# Finding the share of Se replaced by S that gives TaSe2 (CdI2 type) a chosen mean nearest-neighbour distance

What share of Se replaced by S brings the mean nearest-neighbour distance of TaSe2 (CdI2 type) to 2.5911 Å? We accept anything within 0.0060 Å and find it with PBE+D3(BJ) calculations in GPAW. Keep in mind that runs are possible only at 0, 25, 50, 75 and 100 %, and at no other setting.

The first run is at 75 %, and it gives 2.4888 Å. The value is below the target, and one point doesn't show us the direction. A second run at 25 % gives 2.5528 Å. We keep going in the same direction, to 0 %, since the last step didn't reach the target. The result is 2.5946 Å. This result is close enough to the target of 2.5911 Å, which ends the search.